The aim is to find, among 15 crystals of space group I-4 that contain oxygen, a crystal whose transverse speed of sound is 2.249 km/s to within 0.080 km/s. Each candidate is calculated in turn with PET-OMat-S using UPET.

The mean atomic mass is already known for every candidate and is listed below.

| candidate | mean atomic mass (u) |
|---|---|
| LiSnBO4 | 29 |
| Na4VO4 | 23 |
| YScV2O8 | 30 |
| BPO4 | 18 |
| LuV2BiO8 | 51 |
| BeSO4 | 18 |
| LiZnPO4 | 24 |
| WMoPb2O8 | 69 |
| BaCaMo2O8 | 41 |
| VCu4O4 | 41 |
| BaCaWMoO8 | 49 |
| Ba2WMoO8 | 57 |
| ZnCdNi4O8 | 39 |
| VBi2AsO8 | 56 |
| BAsO4 | 25 |

Among crystals of space group I-4 that contain oxygen, earlier results indicate that a higher mean atomic mass usually goes with a lower transverse speed of sound. That trend is used to guide the search. The first candidate is ZnCdNi4O8, and its transverse speed of sound comes out at 2.815 km/s. As the result lies above the target, the search continues with BaCaWMoO8, where the mean atomic mass is higher at 49 u, and obtains 2.140 km/s. That is too low, so the next candidate should have a mean atomic mass that is lower: BaCaMo2O8, with 41 u. It gives 2.282 km/s. This is the crystal we were looking for, so the search stops here.